The question here is at which biaxial strain in the (001) plane the in-plane stress of RuSi (CsCl type) reaches 8.3 GPa, within 0.9 GPa. We answer it with PET-OMat-S calculations in UPET 0.3.1. The settings we can run are -1.6, -0.8, +0.8 and +1.6 %, and those are the only ones available to us.

A first run at +0.8 % gives 4.3 GPa.
The value so far is too low. We know that more stretching needs more tensile stress, so the next setting should be on the side this points to. That is +1.6 %, and it gives 8.4 GPa.
This result is close enough to the target of 8.3 GPa, which ends the search.